We have 15 crystals of four elements and want the one whose formation energy is -0.43 eV/atom, give or take 0.10 eV/atom. Using PBEsol in VASP, we compute the formation energy candidate by candidate.

Earlier calculations give us the volume per atom of every candidate, listed below.

```
candidate,structure,volume per atom (Å³)
BaSrHf2O6,Pmc2_1,14.0
CaLi2Ta2O7,I4/mmm,11.7
CaMg2AsN,P4/mmm,16.9
Pb4TeSe2S,Cm,28.9
WMoSi2Ge2,C2/m,14.1
SnPbTeSe,P4/nmm,29.7
BaSnPbO4,Cmc2_1,15.9
Rb2LiRhF6,P-3m1,15.2
Au2P3TeI2,Pm,25.1
Hf2GeSnO8,Pmmm,11.6
Sr3HfGeO7,I4mm,13.4
ZnCd2SeS2,Imm2,23.9
BiSbTe2Se2,C2/m,32.1
Cs2CuBiCl6,P4/mmm,29.0
HfTi2CN2,C2/c,10.3
```

Earlier results give a guide for crystals of four elements: when the volume per atom is larger, the formation energy is mostly higher as well. Our first calculation, for Rb2LiRhF6, gives -2.40 eV/atom. Below the target, so we choose Pb4TeSe2S, whose volume per atom of 28.9 Å³ is larger, and obtain -0.49 eV/atom. Close enough to -0.43 eV/atom. This crystal is the one we were after.